This search covers 11 crystals of space group P4mm that contain silicon. The target is a bulk modulus of 198.53 GPa, with a tolerance of 5.00 GPa, and I calculate the candidates singly with PET-OMat-S in UPET.

Here are the known values of the mean nearest-neighbour distance for the candidates, taken from earlier calculations.

| candidate | mean nearest-neighbour distance (Å) |
|---|---|
| CoNiRu2Si8 | 2.38 |
| NiPdSi2 | 2.38 |
| Pt2SiGe | 2.49 |
| TaMoSi3Ge | 2.65 |
| Co2NiPtSi2Ge2 | 2.39 |
| Na2Al2SiSb | 2.82 |
| FeCoSiGe | 2.43 |
| Pd3PtSi4 | 2.46 |
| CoRuSi2 | 2.34 |
| Hf2V2SiGe | 2.62 |
| CaIn2Si2 | 2.81 |

Earlier results for crystals of space group P4mm that contain silicon show that those with a larger mean nearest-neighbour distance mostly have a lower bulk modulus, and I used this to guide my choice. The first calculation, for Hf2V2SiGe, gives 157.51 GPa. The value is too low. So the next pick is Pt2SiGe, whose mean nearest-neighbour distance is smaller, at 2.49 Å. It gives 155.11 GPa. Against the rule of thumb, Pt2SiGe took the result further from the target. The mean nearest-neighbour distance is clearly not the only factor, and the search goes on. Since the result is too low, I moved to CoRuSi2, whose mean nearest-neighbour distance is smaller at 2.34 Å. The result is 198.08 GPa. This is the crystal I was looking for, so the search ends after three runs.